I want the share of Mo replaced by W at which the volume per atom of Mo (bcc) reaches 15.47 Å³, within 0.02 Å³. I calculate it with PBEsol in the unnamed code. I can only run the calculation at 0, 25, 50, 75 and 100 %.

First run, at 75 %: 15.60 Å³. That is above the target. I cannot yet tell the direction, so I run 50 % as well. Result: 15.51 Å³. The last step went the right way, only not far enough. At 25 % the result is 15.42 Å³. I found no setting within the tolerance. Between the neighbours 25 % and 50 % the result passes 15.47 Å³, at about 39 % if I draw a straight line. The nearer of the two is 50 %, with 15.51 Å³.